We set out to find which of 12 crystals that contain molybdenum has a minimum direct gap of 1.07 eV, within 0.02 eV, calculating the minimum direct gap with rev-vdW-DF2 in CP2K for one candidate at a time. The formation energy of each candidate is known from earlier calculations and is listed in the table below.

| candidate | structure | formation energy (eV/atom) |
|---|---|---|
| W2MoSe3S3 | Cm | −0.80 |
| MoSeS | Pm | −0.84 |
| W2Mo2SeS7 | Cm | −1.02 |
| Mo4TeSe4S3 | Pm | −0.72 |
| Mo2SeS3 | Pmm2 | −0.94 |
| WMo3Te6Se2 | Pm | −0.22 |
| Mo4Se5S3 | P3m1 | −0.78 |
| W2Mo2SeS7 | Pm | −0.98 |
| WMo3Te8 | Imm2 | −0.12 |
| WMo3S8 | Pmm2 | −1.05 |
| Mo2SeS3 | Pmc2_1 | −0.94 |
| WMoSe2S2 | Pm | −0.81 |

Earlier results for crystals that contain molybdenum show that those with a higher formation energy mostly have a smaller minimum direct gap, and this was used to guide the choice of candidates.

We began with Mo4Se5S3 and obtained a minimum direct gap of 0.97 eV. As that fell short of the target, Mo2SeS3 (Pmm2) followed, a crystal with a lower formation energy (−0.94 eV/atom), and it gave 1.16 eV. A linear estimate from the latest two points places the target at a formation energy of about −0.86 eV/atom, and MoSeS, whose formation energy of −0.84 eV/atom is closest among those left, gave 1.08 eV. With this result the sought crystal had been found, and no further candidates were examined.